The target is a mean nearest-neighbour distance of 2.456 Å for Si (diamond), with a tolerance of 0.005 Å. The setting to be varied is the share of Si replaced by Ge. All runs use r2SCAN in the unnamed code. Only the settings 0, 25, 50, 87.5 and 100 % can be computed. Values between them are not available.

The search starts at 25 %, which gives 2.371 Å. The value is too low, but one run gives no direction. A further run at 0 % is needed. It yields 2.357 Å.

The value moved away from the target. We therefore turn to 87.5 %, on the opposite side. The result is 2.429 Å. The value approached the target without reaching it. We therefore go on to 100 %, which yields 2.457 Å. This lies within the tolerance of the target, so the search ends.